We want to find the biaxial strain in the (001) plane at which ZrHfO4 (P-4m2) has a minimum direct gap of 4.21 eV, to within 0.03 eV, using PBE in FLEUR. Only the settings 0, +1, +2 and +3 % are available for runs, so the search is limited to these.

A first run at +3 % comes out at 3.78 eV.

The first run used the setting at the very end of the range, and its result came out too low. That leaves only the settings on one side of it, so the next run used +2 %, which gave 3.98 eV.

The linear estimate from the last two runs is about +0.9 %. The closest setting we can use is +1 %, which yields 4.19 eV.

This lies within the tolerance of the target, so the search ends here, after three runs.

For reference, all of these runs are collected here in the order in which they were made.

| strain (%) | minimum direct gap (eV) |
|---|---|
| 3 | 3.78 |
| 2 | 3.98 |
| 1 | 4.19 |